This search asks which of 11 crystals of space group P4/mmm that contain iridium reaches a density of states near the Fermi level of 0.689 states/eV per atom, with a tolerance of 0.030 states/eV per atom. The calculations use r2SCAN in VASP 6.6.1 and treat the candidates one by one. The mean nearest-neighbour distance of each candidate is already known from earlier calculations, and the table below lists it.

```
candidate   mean nearest-neighbour distance (Å)
Sr2TiIrO6                                 2.114
Al3Co2Ir                                  2.485
NiIrSi4                                   2.368
TiIrRu2                                   2.707
RhIr                                      2.704
VIr                                       2.661
Al2CuIrRu2                                2.567
NbCo2Ir                                   2.625
Al2Ir                                     2.548
Al4CoIr                                   2.473
TaIr                                      2.799
```

A helpful pattern comes from earlier results for crystals of space group P4/mmm that contain iridium: when the mean nearest-neighbour distance is larger, the density of states near the Fermi level is mostly higher too. We use this to decide where to look.

The first candidate is TiIrRu2, and the calculation gives a density of states near the Fermi level of 1.004 states/eV per atom. To bring the value down toward the target, we pick a crystal with a smaller mean nearest-neighbour distance, namely Al2Ir with 2.548 Å. It yields 0.265 states/eV per atom. Estimate by straight line: mean nearest-neighbour distance ≈ 2.639 Å. Next NbCo2Ir (2.625 Å): 0.660 states/eV per atom. Since this result falls within the tolerance, we have found the crystal that matches 0.689 states/eV per atom, after three runs.